For YSn3 (Fm-3m), the pressure is sought at which the lattice parameter a equals 7.47 Å to within 0.01 Å. The lattice parameter a is calculated with PBEsol using GPAW. Only the settings 0, 1, 2 and 3 GPa were available for the calculations.

The initial run at 0 GPa returned 7.51 Å.
It is known that pressure usually shortens the lattice parameters. As the present value is too high, the search moved to 2 GPa, which gave 7.43 Å.
A straight line through the last two runs reaches the target at about 1.0 GPa. The nearest available setting, 1 GPa, gave 7.47 Å.
This result falls within the accepted tolerance around the target of 7.47 Å. No further setting was tested.